# On the choice of pressure that gives TaSiSnC (Pmm2) a desired density of states near the Fermi level

We ask what pressure brings the density of states near the Fermi level of TaSiSnC (Pmm2) to 0.408 states/eV per atom, allowing a deviation of 0.006 states/eV per atom. The answer is sought through calculations with PBEsol in SIESTA 5.4.2. The calculations, however, can be carried out only at the settings 0, 5, 10 and 20 GPa, and the answer must therefore be sought among these values.

The search opens with a run at 0 GPa, which gives 0.535 states/eV per atom.

The search began at an end of the available settings, where the result proved too high. With every remaining option on the opposite side, the natural next step was 10 GPa, and it produced 0.456 states/eV per atom.

The last two runs, joined by a straight line, suggest that the target is reached at about 16.1 GPa. We therefore take 20 GPa, the nearest setting, and obtain 0.407 states/eV per atom.

That is close enough to 0.408 states/eV per atom, so no further run is needed.